# Screening crystals that contain cobalt for a given shear modulus

Among 13 crystals that contain cobalt, which reaches a shear modulus of 65 GPa to within 2 GPa? Calculations with SevenNet at the SevenNet-l3i5 level, one crystal at a time, decide it. Below are the volumes per atom of the candidates, as found in earlier calculations.

```
candidate   structure  volume per atom (Å³)
CoNi2RuB4          Pm                   8.6
CoPtGe2        Pmc2_1                  14.9
CoNiCu           Imm2                  10.9
TiIn2Co5N2     I4/mmm                  11.9
Al7Co4Rh         Pmmm                  15.0
CoNiCu2          P4mm                  11.3
Mn3Co3Sn2        P4mm                  13.5
Al6CoRu3         P3m1                  15.1
Co2PdPt          P4mm                  13.6
VCo3N           Pm-3m                  10.2
CoCuAgIr         P3m1                  14.0
CoPt3Ge4           Pm                  15.9
Al5Co          I4/mcm                  15.6
```

The choice is guided by earlier results for crystals that contain cobalt: where the volume per atom is larger, the shear modulus is mostly lower.

1. For Al6CoRu3, the first candidate, the result is 44 GPa.
2. Below the target, hence TiIn2Co5N2 next, whose volume per atom of 11.9 Å³ is smaller. Result: 55 GPa.
3. A straight line through the last two results puts the target at a volume per atom of about 9.0 Å³. Closest among those left is CoNi2RuB4 (8.6 Å³), which gives 69 GPa.
4. From a straight line through the last two points, the volume per atom should be near 9.5 Å³. We choose VCo3N, with 10.2 Å³, and obtain 64 GPa.

The result is within tolerance, so this is the crystal sought, and the search ends after four runs.